The target is a minimum direct gap of 8.73 eV, within 0.20 eV. There are 14 crystals of two elements to choose from. Candidates are calculated one by one, using PBEsol in GPAW. These calculations used fixed structures. They had been relaxed earlier with r2SCAN.

For each candidate, the mean atomic mass is known in advance. It is shown below.

| candidate | structure | mean atomic mass (u) |
|---|---|---|
| Ge3P4 | P-43m | 48.83 |
| TiO2 | rutile | 26.62 |
| InI | Cmcm | 120.86 |
| Ga2O3 | R-3c | 37.49 |
| InBr | Cmcm | 97.36 |
| FeS2 | Pnnm | 39.99 |
| TiO2 | P6_222 | 26.62 |
| CoSb3 | Im-3 | 106.05 |
| SiS2 | I-42d | 30.74 |
| CdTe | zinc blende | 120.00 |
| CaCl2 | rutile | 36.99 |
| K3Sb | P6_3/mmc | 59.76 |
| Y2O3 | P-3m1 | 45.16 |
| BeF2 | P3_121 | 15.67 |

Earlier results for crystals of two elements show a trend. Those with a higher mean atomic mass mostly have a smaller minimum direct gap. This guides the choice. The first candidate is InBr. Its minimum direct gap comes out at 1.23 eV. Too low. The next candidate needs a lower mean atomic mass. That is BeF2, at 15.67 u. Its result is 8.62 eV. The value lies within the tolerance. The crystal we wanted has been found.